Our aim was to identify, among 9 crystals of space group I4mm that contain oxygen, a crystal with a minimum direct gap of 1.164 eV to within 0.070 eV. Each candidate's minimum direct gap was calculated in turn with PBE in the unnamed plane-wave code.

The volume per atom of each candidate is known from earlier calculations and is listed in the table below.

```
candidate  volume per atom (Å³)
WSnO5                    19.021
Ca4BiPO                  24.771
Ca4BiSbO                 26.542
HfMoO5                   19.480
ZrTiPb2O6                14.570
HfTiPb2O6                13.864
Ca4BiAsO                 25.285
WSiO5                    15.017
ZrSnPb2O6                14.548
```

Within crystals of space group I4mm that contain oxygen, earlier results show the volume per atom and the minimum direct gap moving in opposite directions for the most part, with a larger volume per atom mostly meaning a smaller minimum direct gap, and this informed the order of the search.

The first candidate was WSiO5, whose minimum direct gap came out as 1.765 eV. This is too high, so we turned next to a crystal with a larger volume per atom, namely WSnO5, whose volume per atom is 19.021 Å³. It gave 2.125 eV. Against our expectation, WSnO5 took us further from the target, which shows that the volume per atom is not the only factor involved. The search went on nonetheless. With the value above the target, we moved to Ca4BiAsO, whose volume per atom of 25.285 Å³ is larger, and found 1.255 eV. Drawing a straight line through the two most recent results points to a volume per atom of roughly 25.940 Å³. Among the candidates left, Ca4BiSbO lies closest, at 26.542 Å³, and its calculation returned 1.171 eV. The search therefore stopped with this crystal as the one being looked for.